Finding the strain along [11-20] under uniaxial stress at which W3MoSe2S6 (P3m1) reaches a chosen effective hole mass

Using CP2K 2026.2 with optB88-vdW, several runs were made to find the strain along [11-20] under uniaxial stress at which W3MoSe2S6 (P3m1) has an effective hole mass of 0.81 mₑ, allowing a difference of 0.01 mₑ. Calculations can only be carried out at the following settings: -1.5, 0, +1.5 and +3 %.

The first run, at +3 %, gives 0.75 mₑ. Since the first result was too low and it came from the setting at the very end of the range, the search had to move in the only direction left. This led to 0 %, which gave 0.81 mₑ. Since this lies within the tolerance, no further runs are needed.